Which of 11 crystals that contain magnesium has a mean nearest-neighbour distance of 2.6374 Å within 0.0400 Å? To answer this, the mean nearest-neighbour distance was calculated candidate by candidate using r2SCAN+D3(BJ) in VASP.

The mean atomic mass of each candidate, known beforehand, is listed below.

| candidate | structure | mean atomic mass (u) |
|---|---|---|
| Mg2SbSe2 | P6_3/mmc | 65.7 |
| MgF2 | rutile | 20.8 |
| MgI2 | CdI2 type | 92.7 |
| Mg3Bi2S2Cl8 | C2/m | 55.9 |
| Mg2SbTe2 | P6_3/mmc | 85.1 |
| MgSe | rock salt | 51.6 |
| Mg2ZnAs2 | I4/mmm | 52.8 |
| Mg2SbS2 | P6_3/mmc | 46.9 |
| MgGeO3 | R-3 | 29.0 |
| MgZnI4 | P2/m | 99.5 |
| Mg2PCl | R3m | 28.8 |

Among crystals that contain magnesium, a higher mean atomic mass has mostly gone with a larger mean nearest-neighbour distance in earlier results, and the selection was made accordingly.

Starting with MgGeO3, the mean nearest-neighbour distance comes out as 1.8914 Å. Too low. Moving to a higher mean atomic mass, the next candidate is MgI2 (92.7 u), which yields 2.9170 Å. Too high. Moving to a lower mean atomic mass, the next candidate is Mg2SbSe2 (65.7 u), which yields 2.6436 Å. This crystal is the one sought, and the search ends after three runs.